This report follows a search among 12 crystals that contain magnesium. The target is a band gap of 4.79 eV within 0.20 eV, and we calculate each candidate with PBEsol+DMFT in w2dynamics. All structures have already been relaxed with r2SCAN, and we use them as they are. DMFT describes the paramagnet at 600 K.

The following table gives the known mean atomic mass for each candidate.

\begin{tabular}{lrr}
\hline
candidate & structure & mean atomic mass (u) \\
\hline
MgTiO3 & R3c & 24 \\
MgTiO3 & R-3 & 24 \\
Mg2NbO3 & Immm & 32 \\
MgTiSe3 & R-3 & 62 \\
MgCu3O4 & Pm-3m & 35 \\
MgNbPt2 & P4/mmm & 127 \\
MgFeO2 & P4/mmm & 28 \\
MgCr4Ga & P4/nmm & 50 \\
MgFe3O4 & Pm-3m & 32 \\
MgCuO2 & P4/mmm & 30 \\
Mg4NiO5 & C2/m & 24 \\
MgZr2Ti & P4/mmm & 64 \\
\hline
\end{tabular}

The choice follows a trend from earlier results for crystals that contain magnesium: where the mean atomic mass is higher, the band gap is mostly smaller.

The first candidate is MgTiSe3, and its band gap comes out at 0.50 eV.

The result is too low, so we move to a crystal with a lower mean atomic mass: MgTiO3 (R3c), with 24 u. It gives 4.79 eV.

With this result the crystal matches 4.79 eV, and the search stops after two runs.